The task is to pick, from 11 crystals that contain sulfur, the one whose density is 4.1 g/cm³ within 0.1 g/cm³. We work through the candidates one by one, using r2SCAN+D3(BJ) in VASP. The table below gives the mean atomic mass of each candidate, which we know beforehand.

```
candidate          mean atomic mass (u)
Ta2WMoS8 (Pmm2)                      75
AlGa4InSe3S3 (Cm)                    63
CdSnS2 (R3m)                         74
TiSeS (P6_3mc)                       53
WMo3Se2S6 (Pm)                       68
ZrHfTi2S8 (P2/m)                     52
Hf4PtSe8S2 (P3m1)                   107
Ti2TeSe2S (P3m1)                     69
Nb2TeSe2S (P3m1)                     84
Ti4Se7S (P3m1)                       65
WMoS4 (P-3m1)                        68
```

Among crystals that contain sulfur, earlier results show that the density is mostly higher when the mean atomic mass is higher. This guides our choice of candidate.

To begin, we take Nb2TeSe2S, which gives 6.2 g/cm³. Too high. The next candidate should have a lower mean atomic mass, so we take TiSeS, at 53 u, and get 4.3 g/cm³. To bring the value down toward the target, we try ZrHfTi2S8, with a lower mean atomic mass of 52 u. The result is 4.1 g/cm³. This is within the tolerance of the target, so this crystal is the one we were looking for.